Which share of Se replaced by P brings the density of states near the Fermi level of LaSe (rock salt) to 0.49 states/eV per atom, within 0.01 states/eV per atom? PBEsol calculations in PySCF are made at several settings to find out. The available settings are limited to 0, 25, 50 and 75 %.

The run at 25 % comes first and gives 0.41 states/eV per atom.

The value is below the target. To find the direction, a second run is made at 50 %, giving 0.34 states/eV per atom.

The last step went the wrong way, so the next run is on the other side, at 0 %. It gives 0.49 states/eV per atom.

This lies within the tolerance of the target, so the search ends.

The complete sequence of runs is given in the following table.

| share replaced (%) | DOS within 0.4 eV of the Fermi level (states/eV per atom) |
|---|---|
| 25 | 0.41 |
| 50 | 0.34 |
| 0 | 0.49 |